For ZrHf3O8 (P-42m), the maximum zone-centre phonon frequency without LO shift should reach 701 cm⁻¹, within 2 cm⁻¹. The biaxial strain in the (001) plane needed is found with PBEsol in VASP. Calculations are available only at -1, 0, +1 and +2 %.

At 0 %, the first run gives 718 cm⁻¹.

This is too high, and one run does not show which way to go, so a second run follows at -1 %. It gives 735 cm⁻¹.

Through the last two results, a straight line meets the target at about +1.0 %, so the next run is at +1 %. It gives 702 cm⁻¹.

This is within the tolerance, so the search ends after three runs.